A search over the share of Mg replaced by Nb for a target gap between filled and empty levels in MgO (rock salt)

For MgO (rock salt), the task is to find the share of Mg replaced by Nb at which the gap between filled and empty levels comes to 1.29 eV, give or take 0.30 eV. The runs were done with HSE06 in the unnamed code. One thing to be aware of is that the setting cannot be varied freely. Runs are possible at 0, 3.7, 6.25 and 12.5 % and at no other values.

I started at 6.25 %, which gives 1.98 eV. That is too high, and one run alone does not tell which way to go, so the second run is at 3.7 %. It gives 2.07 eV.

This took the result further from the target. The next run is therefore on the other side, at 12.5 %, giving 1.32 eV. That is within the tolerance, so the search stops here.

Here are the same runs again as a table, in the order they were done.

| share replaced (%) | gap between filled and empty levels (eV) |
|---|---|
| 6.25 | 1.98 |
| 3.7 | 2.07 |
| 12.5 | 1.32 |